We calculate the ionisation energy of 11 films with (11-20) faces with PBE in CP2K, one candidate at a time, until one comes within 0.080 eV of 6.427 eV. We started from structures that had been relaxed with PBEsol. Each candidate's band gap is known from previous calculations and is listed below.

\begin{tabular}{lrrr}
\hline
candidate & crystal structure & film & band gap (eV) \\
\hline
CsRbTiF6(11-20) & P3m1 & 12.1 Å & 4.52 \\
Ga4InSb5(11-20) & R3m & 8.8 Å & 0.58 \\
Y2ScGaN4(11-20) & R3m & 6.6 Å & 1.37 \\
GaAlSb2(11-20) & P3m1 & 4.3 Å & 1.40 \\
ScAlGaN3(11-20) & P3m1 & 6.4 Å & 1.95 \\
NaInS2(11-20) & R-3m & 7.6 Å & 2.29 \\
Ga5Sb2As2P(11-20) & R3m & 6.2 Å & 0.16 \\
Al2InAsP2(11-20) & P3m1 & 8.0 Å & 1.25 \\
Al2GaAs3(11-20) & P3m1 & 4.0 Å & 1.78 \\
BN(11-20) & wurtzite & 6.4 Å & 3.63 \\
AlBP2(11-20) & P3m1 & 7.0 Å & 1.22 \\
\hline
\end{tabular}

In earlier results for films with (11-20) faces, the ionisation energy was mostly higher where the band gap was larger. We use that to pick the next candidate. For AlBP2(11-20), the first candidate, we get 5.378 eV. The result is below the target. Next is NaInS2(11-20), whose band gap is larger at 2.29 eV, and it comes out at 5.728 eV. The last two results, joined by a straight line, point to a band gap near 4.43 eV. Running CsRbTiF6(11-20), whose band gap of 4.52 eV is the nearest among those left, gives 7.727 eV. Above target. Going to a smaller band gap, we calculate BN(11-20) (3.63 eV) and get 6.476 eV. Since the value is within the tolerance, this is the crystal the search was meant to find.